Sought is a crystal among 13 crystals of three elements whose elastic constant C44 is 56.1 GPa (within 5.0 GPa). Candidates are calculated one after the other with PET-OMat-S, using UPET 0.3.1.

The mean nearest-neighbour distance of each candidate, known from earlier calculations, is listed in the table below.

| candidate | structure | mean nearest-neighbour distance (Å) |
|---|---|---|
| Ni2AgIr3 | P3m1 | 2.59 |
| InAlSb2 | P-4m2 | 2.75 |
| HfFePd6 | P4/mmm | 2.76 |
| Tl2MoO6 | P-31m | 2.02 |
| ZrV4N5 | R-3m | 2.09 |
| TiAl2Ag | Heusler | 2.77 |
| NbGa2Ru | I-4m2 | 2.76 |
| MgIn3Pt2 | R3m | 2.76 |
| MgGeN2 | I-42d | 1.94 |
| WSBr | F-43m | 2.52 |
| HfMoN2 | P-6 | 2.10 |
| LaNi3Sn2 | P6/mmm | 2.71 |
| InAgAu3 | P3m1 | 2.79 |

The candidates were chosen with the help of a trend seen in earlier results for crystals of three elements: where the mean nearest-neighbour distance is larger, the elastic constant C44 is mostly lower. InAlSb2 is calculated first, and its elastic constant C44 comes out as 29.7 GPa. The value lies below the target, and a candidate with a smaller mean nearest-neighbour distance is taken: Ni2AgIr3 (2.59 Å), which gives 53.5 GPa. The target of 56.1 GPa is met within the tolerance, so this crystal is the one that was looked for.